Goal: find the strain along [010] under uniaxial stress at which the uniaxial stress of Y2TaNbO8 (C2) equals 4.748 GPa to within 0.500 GPa. Method: PW91 calculations in SIESTA 5.4.2. Runs can be done at -3, -1.5, +1.5 and +3 %, and at no other setting.

The first setting tried is -3 %, which gives -6.048 GPa. The next run uses -1.5 % and gives -2.889 GPa. This choice follows from two facts: the value so far is too low, and more stretching needs more tensile stress.

A linear estimate from the last two runs puts the target near +2.1 %. We use the closest available setting, +1.5 %. It gives 2.534 GPa. A straight line through the last two runs reaches the target at about +2.7 %. The nearest available setting is +3 %, and it gives 4.870 GPa. No further runs are needed, because this value is within the tolerance. In total, the search took four runs.